# Value of the biaxial strain in the (0001) plane for a chosen volume per atom in HfSnSe4 (P-3m1)

Which biaxial strain in the (0001) plane gives HfSnSe4 (P-3m1) a volume per atom of 27.11 Å³, within 0.05 Å³? Runs with optB88-vdW in CP2K settle the question. Calculations are available only at the following settings: -1, 0, +1 and +2 %.

The search begins at 0 %, with a result of 26.75 Å³. The value so far is too low. Since stretching a crystal usually gives it more volume, the next run uses +1 %, which gives 27.10 Å³. The value falls inside the tolerance around the target, 27.11 Å³, and the search ends.